### Searching crystals of space group Pmm2 that contain phosphorus for a crystal with the wanted minimum optical phonon frequency

Which of 11 crystals of space group Pmm2 that contain phosphorus has a minimum optical phonon frequency of 87.6 cm⁻¹, to within 2.0 cm⁻¹? I answer it with r2SCAN in the unnamed plane-wave code, one candidate after another.

The mean nearest-neighbour distance of each candidate is known from earlier calculations and appears in the table below.

```
candidate  mean nearest-neighbour distance (Å)
Al3InAsP3                                 2.41
Al3InP4                                   2.39
GaIn5BiP5                                 2.56
AlGaSbP                                   2.47
GaIn5SbP5                                 2.55
GaIn3P4                                   2.46
Al5InP6                                   2.38
Al6Sb5P                                   2.57
Ga6Sb5P                                   2.56
Al3BAsP3                                  2.27
Al5GaP6                                   2.37
```

Earlier results for crystals of space group Pmm2 that contain phosphorus show that those with a larger mean nearest-neighbour distance mostly have a lower minimum optical phonon frequency, and I use that to guide the choice.

1. First comes Al3InP4. Its minimum optical phonon frequency is 85.2 cm⁻¹.
2. The value is too low. Next is Al5InP6, with a smaller mean nearest-neighbour distance of 2.38 Å, and it gives 71.4 cm⁻¹.
3. The result for Al5InP6 moves away from the target, against the rule of thumb, so the mean nearest-neighbour distance is not all that counts. Since the result lies below the target, I pick Al3BAsP3, whose mean nearest-neighbour distance is smaller at 2.27 Å. It gives 94.7 cm⁻¹.
4. Since the result lies above the target, I pick Al5GaP6, whose mean nearest-neighbour distance is larger at 2.37 Å. It gives 87.0 cm⁻¹.

This meets the target 87.6 cm⁻¹ within the tolerance, and the search ends with this crystal.